## Searching crystals of two elements for a target band gap

The aim was to find, among 12 crystals of two elements, a crystal whose band gap equals 6.5 eV to within 0.2 eV. Each candidate was calculated in turn using mBJ in VASP 6.6.1. The structures were not relaxed in this step but had already been optimised with PBEsol. The following table gives the known mean atomic mass of each candidate.

```
candidate        mean atomic mass (u)
Al2O3 (C2/m)                     20.4
Te5Se (P1)                      119.5
Nb2O5 (C2/c)                     38.0
CO2 (P6_3/mmc)                   14.7
Li2S (Pnma)                      15.3
Lu2O3 (P-3m1)                    79.6
ZnSe2 (Pa-3)                     74.4
AlP (wurtzite)                   29.0
TiO2 (P4_2/nmc)                  26.6
SiO2 (rutile)                    20.0
SiO2 (Pna2_1)                    20.0
CaO (rock salt)                  28.0
```

Among crystals of two elements, earlier results show that a higher mean atomic mass generally goes with a smaller band gap. This trend guided the choice of candidates.

We began with SiO2 (Pna2_1), for which the band gap was calculated to be 8.7 eV. With the result above the target, the search moved to Nb2O5, whose mean atomic mass is higher at 38.0 u, and obtained 3.3 eV. With the result below the target, the search moved to TiO2, whose mean atomic mass is lower at 26.6 u, and obtained 3.5 eV. Since the value was too low, Al2O3 was calculated next, its mean atomic mass of 20.4 u being lower. The result was 6.5 eV. As the value lies within the tolerance, this is the crystal sought, found after four runs.